### AlP (zinc blende): solving for the thickness of a film with (110) faces at a wanted band gap

The aim is the thickness of a film with (110) faces at which AlP (zinc blende) has a band gap of 1.711 eV (tolerance 0.050 eV). Runs were done with r2SCAN+D3(BJ) in GPAW. Before these calculations, all crystal structures were relaxed with PBEsol. Only 3.9, 7.7, 11.6 and 15.5 Å can be run, and nothing in between.

A first run at 11.6 Å yields 1.555 eV.

The value is below target. To find the direction, a second run at 7.7 Å gives 1.709 eV.

The target was 1.711 eV, and this result is within the tolerance, which ends the search.